Determination of the biaxial strain in the (001) plane at which HfSi2GeSn2N8 (Pm) attains a prescribed density

For HfSi2GeSn2N8 (Pm), the biaxial strain in the (001) plane is sought at which the density equals 5.74 g/cm³ within a tolerance of 0.01 g/cm³. The calculations are done with LDA in the unnamed code. Calculations can be carried out only at the following settings: -1.6, -0.8, 0, +0.8 and +1.6 %.

The initial calculation at 0 % yields 5.84 g/cm³. The current value is too high. It is known that stretching a crystal usually lowers its density, so the search continues with +0.8 %, which yields 5.79 g/cm³. The straight line through the two most recent results meets the target at roughly +1.60 %. At +1.6 %, the nearest setting available, the result is 5.73 g/cm³. This meets the target: at +1.6 %, the result is 5.73 g/cm³, after three runs in total.